We look for the strain along [010] under uniaxial stress that brings the band gap of HfSiSnO6 (P2) to 3.42 eV, to within 0.01 eV, with LDA calculations run in GPAW. The available settings are -3, -1.5, 0, +1.5 and +3 %, and no others.

The run at 0 % comes first and returns 3.45 eV. The value exceeds the target. To find the direction, a second run is made at -1.5 %. It gives 3.47 eV.

That moved away from the target. We switch to the other side, +3 %, and get 3.38 eV. The linear estimate from the last two runs is about +1.0 %, so the next run is at +1.5 %, the closest available setting: 3.42 eV. The result is close enough to 3.42 eV, and the search ends here.